Candidates for a target elastic constant C11 among crystals that contain arsenic

Sought: a crystal, out of 9 crystals that contain arsenic, whose elastic constant C11 is within 4 GPa of 125 GPa. Method: PET-OMAD-S. Program: UPET. One candidate per run. For each candidate, the mean nearest-neighbour distance from earlier calculations is as follows.

```
candidate	mean nearest-neighbour distance (Å)
Ga2InAs2P (P3m1)	2.44
Ca4In4SbAs3 (R3m)	2.86
Ca6As2Br3Cl3 (P-4m2)	2.85
HgPbAsBr (R3m)	2.66
Li4AsI (I4/mmm)	2.80
PdAsS (P2_13)	2.36
In6AsPN4 (P3m1)	2.24
Ga2In3Sb3As2 (R3m)	2.65
Ga3As2N (P3m1)	2.20
```

Earlier results for crystals that contain arsenic show that those with a larger mean nearest-neighbour distance mostly have a lower elastic constant C11. This guides the choice of candidates.

First, HgPbAsBr is calculated, giving 31 GPa.

The value is below the target. The next candidate, Ga3As2N, has a smaller mean nearest-neighbour distance (2.20 Å) and gives 126 GPa.

This is within the tolerance of the target, so this crystal is the one sought.